We want the pressure at which Sr2Cl2O (Cmmm) has an effective electron mass of 0.602 mₑ, give or take 0.004 mₑ. I used GLLB-SC in GPAW to find it. Before these calculations, the structures were relaxed with r2SCAN. The runs are limited to 0, 1.5, 3 and 6 GPa.

I started at 0 GPa. That gives 0.540 mₑ.

Since the first run already used a setting at the end of the range, there was nowhere to go but back. Its value had been too low. I moved to 3 GPa. That run gives 0.626 mₑ.

From the last two runs, a linear estimate gives about 2.2 GPa. The closest available choice is 1.5 GPa. The result there is 0.601 mₑ.

This is close enough to 0.602 mₑ. The search ends after three runs.

Here are all the runs, in the order I made them.

| pressure (GPa) | electron mass (mₑ) |
|---|---|
| 0 | 0.540 |
| 3 | 0.626 |
| 1.5 | 0.601 |